**Reaching a target Fermi velocity in AlP (NiAs type) by adjusting the biaxial strain in the (0001) plane**

The question is at which biaxial strain in the (0001) plane the Fermi velocity of AlP (NiAs type) reaches 6.5 ×10⁵ m/s, within 0.1 ×10⁵ m/s. Calculations with LDA in GPAW 26.7.0 are used to answer it. Calculations are available only at -0.5, 0, +0.5 and +1 %.

The initial run is made at 0 % and gives 5.9 ×10⁵ m/s. The result lies below the target. A single run gives no direction, so the next run is at +1 %. This yields 6.5 ×10⁵ m/s. With 6.5 ×10⁵ m/s at +1 %, the target is met. The search ended after two runs.